Adjusting biaxial strain in the (001) plane to reach a set strain normal to the plane in Zn5SeS4 (I-4m2)

Runs with optB88-vdW in SIESTA were made to find the biaxial strain in the (001) plane at which Zn5SeS4 (I-4m2) had a strain normal to the plane of 3.2 %, within 0.3 %. Calculations could be carried out only at -2.4, -1.2, +1.2 and +2.4 %.

A first calculation was made at +1.2 %. The result was -1.6 %. Because a crystal that is stretched in a plane usually gets thinner across it, a result that was too low indicated which side to search next. The workflow ran -1.2 % and obtained 1.5 %.

Following a straight line through the last two points, the target was expected at about -2.5 %. The next run, at -2.4 %, gave 3.1 %. This was within the tolerance of the target, and the search ended after three runs.